**Crystals of space group Cm that contain oxygen: search for a given band gap**

Among 9 crystals of space group Cm that contain oxygen, we looked for a band gap of 1.892 eV to within 0.040 eV, calculating one candidate at a time with PBE+D4 in VASP. The structures used here had been relaxed beforehand with PBE. For each candidate, the mean atomic mass was known beforehand:

```
candidate   mean atomic mass (u)
Zn4B3SbO10                 31.98
Mg2Zn2CdO5                 37.18
Mg3ZnCdO5                  33.07
Zn4CdO5                    45.39
Cd4B3SbO10                 42.43
Mg4CdO5                    28.96
MgZn3CdO5                  41.28
GaInO3                     46.51
Hg4B3SbO10                 62.03
```

Earlier results had shown that, for crystals of space group Cm that contain oxygen, the mean atomic mass and band gap mostly move in opposite directions, a higher mean atomic mass going with a smaller band gap. This informed the choice.

First calculated was MgZn3CdO5, with a band gap of 0.749 eV. The result fell short of the target, so we went to Mg4CdO5, whose mean atomic mass of 28.96 u is lower. It gave 1.872 eV. Mg4CdO5 gave 1.872 eV, which met the target. That was two runs in total.